### A worked example: screening crystals of four elements by minimum direct gap

Among 10 crystals of four elements, we look for one whose minimum direct gap comes to 2.542 eV, allowing 0.070 eV either way. We calculate the minimum direct gap with LDA in VASP, one crystal at a time. The following table gives one value per candidate: its formation energy, as found in earlier calculations.

| candidate | structure | formation energy (eV/atom) |
|---|---|---|
| YSc3InN5 | Cm | -1.7719 |
| LuScAs2O8 | I-4m2 | -2.6489 |
| HfSi4GeN8 | R3m | -1.1473 |
| ZrSnPb2O6 | P4mm | -2.2903 |
| Al5SbAs2P2 | R3m | -0.4116 |
| Mo2TeSe2S | P3m1 | -0.6766 |
| YSc2In2N5 | R3m | -1.3307 |
| SrCaPb2O6 | Imm2 | -2.0926 |
| Sc5SbTe5Se4 | Cm | -1.2125 |
| ScAlIn2O6 | Cm | -2.6917 |

Earlier calculations on crystals of four elements show a trend that guides our choice: crystals of this kind with a higher formation energy mostly have a smaller minimum direct gap.

We start with YSc2In2N5, whose minimum direct gap comes out as 0.992 eV. Since the value is too low, a crystal with a lower formation energy is chosen next. This is ZrSnPb2O6, with -2.2903 eV/atom, and it gives 2.555 eV. That is within the tolerance, which means we have found the crystal we wanted.